At which strain along [110] under uniaxial stress does the volume per atom of Ta2Cd2O7 (Fd-3m) reach 12.81 Å³, within 0.01 Å³? This is determined by calculations with PBEsol in GPAW. No settings other than 0, +1, +2 and +3 % were considered in the calculations.

The first run, at 0 %, gives 12.72 Å³.

The next run used +1 %, which gave 12.78 Å³. This setting was chosen on the side indicated by physics, since stretching a crystal usually gives it more volume and the preceding value was too low.

Continuing in the same direction, a run at +2 % is made, as the last step fell short. It yields 12.83 Å³.

Although 12.81 Å³ is bracketed by the results for +1 % and +2 %, which are neighbouring settings, neither result is close enough to it. No finer setting is available. The best result is 12.83 Å³, for +2 %, and linear interpolation puts the target at about +1.6 %.